# Tuning the mean nearest-neighbour distance of Si2GeN4 (R3m) by share of Si replaced by Sn

At which share of Si replaced by Sn does the mean nearest-neighbour distance of Si2GeN4 (R3m) equal 1.85 Å, within 0.01 Å? PBE calculations in the unnamed plane-wave code are used to answer this. Runs are available at 0, 25, 50, 75 and 100 % and at no intermediate or further settings.

The first run, at 100 %, gives 2.04 Å. With the first run at the edge of the range giving too high a value, the search could only move in one direction. 50 % was therefore used next and gave 1.95 Å. The last step went in the right direction but not far enough, so the next run is at 25 %. It gives 1.89 Å. A linear estimate based on the last two runs gives 8 %. This is rounded to the nearest available setting, 0 %, which gives 1.86 Å. Since this is close enough to 1.85 Å, the search is complete.

The table below lists all runs described above in the order in which they were carried out.

| share replaced (%) | mean nearest-neighbour distance (Å) |
|---|---|
| 100 | 2.04 |
| 50 | 1.95 |
| 25 | 1.89 |
| 0 | 1.86 |